Calculations with PBE in ABINIT were used to find the biaxial strain in the (010) plane that brought the band gap of AlGa2InO6 (Cm) to 1.931 eV, within 0.020 eV. Settings available for the runs: -1, 0, +1 and +2 %. Nothing in between could be run.

Started at 0 %. Result: 2.144 eV. Too high. With only one point the direction was not known, so a second run followed at +1 %, giving 2.036 eV.

From a straight line through the last two points, the target lay at about +2.0 %. At +2 %, the nearest available setting, the result was 1.927 eV. The result lay within the tolerance, so the search stopped there.